The aim of this search is to find which of 11 crystals that contain bismuth has an elastic constant C11 of 292.83 GPa, within 9.00 GPa. The elastic constant C11 is calculated for one candidate at a time with MACE-MPA-0 in MACE. Earlier calculations provide the formation energy for every candidate, as set out in the following table.

```
candidate,structure,formation energy (eV/atom)
Mn4Bi3As,P-6m2,0.104
InAgBi2,P-6m2,0.059
NaZr2BiO6,R3,-2.717
BaSrBiSb5,P4/mmm,-0.421
V2MnCoBi2,R3m,0.316
KHf2BiO6,P4/mmm,-2.770
LiBiO2,R-3m,-1.467
Nb2Cd3Bi4,P-43m,0.369
BaSrMg4Bi4,P-3m1,-0.600
AlRuBi2O6,P4/mmm,-1.515
Na2Mn2BiAs,P4mm,-0.152
```

Within crystals that contain bismuth, earlier results suggest that the elastic constant C11 is mostly lower where the formation energy is higher. The candidates are chosen with this in mind.

1. The search started from AlRuBi2O6, for which the calculated elastic constant C11 is 266.23 GPa.
2. The last result is too low, so a crystal with a lower formation energy was taken next: NaZr2BiO6, with a formation energy of −2.717 eV/atom. It gave 206.44 GPa.
3. For NaZr2BiO6, the rule of thumb did not hold: the result moved away from the target. Evidently more than the formation energy is involved, and the search proceeds. Because the result is too low, a candidate with a lower formation energy followed, namely KHf2BiO6 with −2.770 eV/atom. The calculated value is 289.35 GPa.

As this agrees with the target of 292.83 GPa, the crystal in question is the one sought, found after three runs.